Finding the strain along [0001] under uniaxial stress that gives Zn8TeSe7 (R3m) the wanted minimum direct gap

Calculations with PBEsol in Quantum ESPRESSO 7.5 were used to determine the strain along [0001] under uniaxial stress for which Zn8TeSe7 (R3m) reaches a minimum direct gap of 0.466 eV, within 0.010 eV. Calculations are available only at -1.5, -0.75, 0, +0.75 and +1.5 %, so the answer is limited to these settings.

Starting at 0 %, we obtain 0.367 eV.

Since the value is too low and one run cannot tell which way to go, we checked +1.5 % as well and found 0.256 eV.

The last two runs, joined by a straight line, suggest roughly -1.34 %, and the nearest setting we could use, -1.5 %, yields 0.464 eV.

The target, 0.466 eV, is thus reached within the tolerance after three runs, and the search ends.